### Searching among crystals that contain zinc for a crystal with a chosen effective electron mass

Which of 15 crystals that contain zinc has an effective electron mass of 0.069 mₑ, to within 0.010 mₑ? The effective electron mass is calculated for one candidate after another with r2SCAN in VASP 6.6.1.

Each candidate's band gap, taken from earlier calculations, appears in the following table.

| candidate | structure | band gap (eV) |
|---|---|---|
| Zn2Hg2Se3S | Pm | 0.41 |
| Zn2CdO3 | Cmc2_1 | 0.66 |
| Zn4PC4N7 | P1 | 2.97 |
| Zn5HgSe2S4 | Cm | 1.37 |
| CdZnS2 | P-4m2 | 1.92 |
| ZnPb3Se2S2 | Cm | 1.21 |
| MgZn4CdTe6 | Cm | 1.62 |
| MgZnCdHgTe4 | Aem2 | 1.13 |
| Mg3ZnCd4O8 | P1 | 1.20 |
| ZnS | wurtzite | 2.80 |
| Zn5Te4Se | R3m | 1.17 |
| ZnSnN2 | Pna2_1 | 0.54 |
| Zn3Hg2Se4S | R3m | 0.40 |
| ZnCdCu4Sn2S8 | C2 | 0.39 |
| Mg3ZnSe4 | R-3m | 1.40 |

For crystals that contain zinc, earlier results indicate that effective electron mass is mostly larger where band gap is larger. The search uses this to pick candidates. For the first candidate, Zn5Te4Se, the effective electron mass comes out at 0.143 mₑ. Too high. Next is MgZnCdHgTe4, whose band gap of 1.13 eV is smaller, with a result of 0.102 mₑ. Since the result is too high, Zn2CdO3 is chosen next for its smaller band gap of 0.66 eV, and it gives 0.130 mₑ. This moved away from the target. Clearly band gap is not the only factor, as Zn2CdO3 shows, and the search continues. Since the result is above the target, ZnSnN2 is chosen next for its smaller band gap of 0.54 eV. Its result is 0.070 mₑ. With this result the crystal that was looked for has been found.